# A crystal with a chosen bulk modulus among crystals of space group P-43m that contain phosphorus

The task is to find which of 11 crystals of space group P-43m that contain phosphorus has a bulk modulus of 94 GPa, to within 2 GPa. We work through the candidates one by one. The calculations use MACE-MPA-0 in MACE 0.3.16.

Earlier calculations give the volume per atom for each candidate. They are listed in the table below.

```
candidate,volume per atom (Å³)
In4SbP3,28.9
Sn3P4,25.8
Mg3Sb2P4,25.5
SrLiIn3P4,26.8
In4Sb3P,33.5
Ga4Sb3P,27.3
Al4Sb3P,27.2
Y2Mg3P4,26.4
GaIn3P4,25.2
Mg4Cu4AsP3,16.7
B4AsP3,12.2
```

Earlier results for crystals of space group P-43m that contain phosphorus show a trend. Those with a larger volume per atom mostly have a lower bulk modulus. I used this to choose the next candidate.

The first candidate is In4Sb3P. Its bulk modulus comes out as 44 GPa. This is too low. So we pick a crystal with a smaller volume per atom: GaIn3P4, with 25.2 Å³. It gives 70 GPa. Fitting a straight line to the last two results, we expect the target at a volume per atom of about 17.5 Å³. The best match left is Mg4Cu4AsP3, with 16.7 Å³. This gives 78 GPa. The result is below the target. The next candidate should have a smaller volume per atom. We choose B4AsP3, at 12.2 Å³. It gives 174 GPa. After four runs, the search did not find the wanted crystal. Its volume per atom should lie between 12.2 Å³ and 16.7 Å³, given the search rule and the results so far. We have no untried candidate with a volume per atom in that range. Of the crystals we tried, Mg4Cu4AsP3 came closest, with 78 GPa.